### Which share of Se replaced by N gives the wanted lattice parameter a for ScSe (rock salt)

At which share of Se replaced by N does the lattice parameter a of ScSe (rock salt) equal 4.449 Å, within 0.050 Å? Calculations with PBEsol in VASP 6.6.1 settle it. Only 0, 25, 50, 75 and 100 % can be used. Other settings are not available for runs.

A first calculation at 25 % gives 5.213 Å. The value is above the target. One run does not show which way to go. So a second run is made at 50 %, giving 4.998 Å.

The change helped but was not enough. A run further on, at 75 %, gives 4.749 Å. The value moved toward the target but stopped short. So the next run goes further, to 100 %. The result is 4.472 Å. This is within the tolerance. The search ends.